The band gap of FeC5O5 (C2/c) as a function of pressure

The question addressed is which pressure brings the band gap of FeC5O5 (C2/c) to 3.726 eV, within 0.007 eV. Answers are obtained from r2SCAN+D3(BJ) calculations carried out in the unnamed plane-wave code. Calculations are available only at the following settings: 0, 1, 2 and 3 GPa.

The initial setting is 0 GPa. This gives 3.867 eV. The first run used the extreme setting, and the value it gave is too high. Only settings on one side of the range remain, so 2 GPa is tried next. It gives 3.755 eV. The last step moved in the right direction but not far enough. The next run is therefore made further on, at 3 GPa, and gives 3.727 eV. This is within the tolerance around the target, and no further runs are needed. The search required three runs in total.